I want to find which of 11 crystals of space group P2/m has a bulk modulus of 42 GPa, within 7 GPa. I calculate the bulk modulus one candidate at a time with SevenNet-0 in SevenNet 0.13.0. For reference, here is the volume per atom of every candidate from earlier calculations.

```
candidate	volume per atom (Å³)
Sn4Pb2Te3Se3	31.057
MnFeNiPt	12.092
TaNb3O8	12.206
SiGe2SnO8	9.986
Ni3Ag3Au2Sn4	18.007
Hf2GeSnO8	11.921
MnCu5	12.037
ScInCu2O4	13.685
FeNi2Cu	11.223
HfTiTa2N4	10.707
TaNb3S8	20.882
```

The choice is guided by earlier results for crystals of space group P2/m, where a larger volume per atom has mostly come with a lower bulk modulus.

The first candidate is MnCu5, and its bulk modulus comes out as 108 GPa. Too high, so I move to a larger volume per atom and pick Ni3Ag3Au2Sn4 (18.007 Å³). The result is 81 GPa. The result is too high. Next is TaNb3S8, whose volume per atom is larger at 20.882 Å³, and it gives 45 GPa. This crystal meets the target within the tolerance, and I stopped after three runs.